For GaBP2 (R3m), we ask which share of B replaced by Al gives a density of 3.44 g/cm³, with a tolerance of 0.03 g/cm³, and answer it with PET-OMAD-S runs in UPET. Runs can be performed at 0, 33.3, 66.7 and 100 %, but not at any intermediate setting.

We start at 33.3 %, which gives 3.63 g/cm³. This is too high, and one run does not show which way to go, so we try 0 %, which gives 3.80 g/cm³.

By a linear estimate the target lies near 71 %. The nearest setting we can use is 66.7 %, which gives 3.44 g/cm³. This is within the tolerance, so the search ends here after three runs.